Finding the share of Hf replaced by Nb that gives HfB2 (P6/mmm) a chosen density of states near the Fermi level

This search looks for the share of Hf replaced by Nb that gives HfB2 (P6/mmm) a density of states near the Fermi level of 0.12 states/eV per atom ± 0.02 states/eV per atom. The runs are made with PBE in ABINIT. Results can be obtained at 0, 25, 50, 75 and 100 % only.

A first calculation at 100 % yields 0.34 states/eV per atom. At the extreme setting of the first run, the value is too high. This leaves settings on one side only. The search moves to 75 %. It gives 0.30 states/eV per atom. The direction was right, but the step was too small. The next run is at 25 % and gives 0.18 states/eV per atom. The last step went the right way, but not far enough. The next run goes further, to 0 %. It gives 0.09 states/eV per atom. The settings 0 % and 25 % are neighbours. The target 0.12 states/eV per atom lies between their results. Neither result is within the tolerance. The closest is 0 %, with 0.09 states/eV per atom. A straight line between the two results reaches 0.12 states/eV per atom at about 8 %.